## Screening of crystals of space group P4/mmm for a specified band gap

Among 10 crystals of space group P4/mmm, the crystal with a band gap of 4.32 eV, within 0.02 eV, was searched for by calculating candidates individually with r2SCANh in the unnamed plane-wave code. Structural relaxation had been performed separately, using PBEsol, before the properties were calculated. For each candidate the mean atomic mass is already available, and the values are listed below.

```
candidate	mean atomic mass (u)
Ca2TiSnO6	34
TiSnPb2O6	68
Sr2TiSnO6	44
BaCaTi2O6	37
SrZrTeO2	68
MgZnO2	30
Ba2TiSnO6	54
SrZrSO2	49
Mg3ZnO4	25
CaSn3Se2S2	77
```

Among crystals of space group P4/mmm, earlier results show that a higher mean atomic mass generally goes with a smaller band gap. This trend guided the choice of candidates.

Sr2TiSnO6 was calculated first, with a band gap of 3.19 eV.

To raise the value, a candidate with a lower mean atomic mass was selected. Mg3ZnO4, with 25 u, gave 4.32 eV.

This crystal thus satisfies the target of 4.32 eV and concludes the search.